Among 8 crystals of two elements, we looked for a crystal whose minimum direct gap came to 4.6 eV, to within 0.1 eV, running r2SCAN in VASP 6.6.1 for one candidate at a time. Before any of this, the crystal structures had been relaxed with LDA. We already had the mean atomic mass for each candidate, as the table below shows.

```
candidate          mean atomic mass (u)
SiGe9 (R3m)                       68.18
SiC (zinc blende)                 20.05
CaO (rock salt)                   28.04
MgO (rock salt)                   20.15
SrO (rock salt)                   51.81
Ta2O5 (C2/m)                      63.13
Si2Ge (P3m1)                      42.93
SiC (wurtzite)                    20.05
```

The choice was guided by earlier results for crystals of two elements, where those with a higher mean atomic mass mostly had a smaller minimum direct gap. Our first calculation was for Si2Ge and gave a minimum direct gap of 1.4 eV. Since the result was below the target, we moved to a lower mean atomic mass and took SiC (wurtzite) (20.05 u), which gave 4.5 eV. So this was the crystal we had been looking for.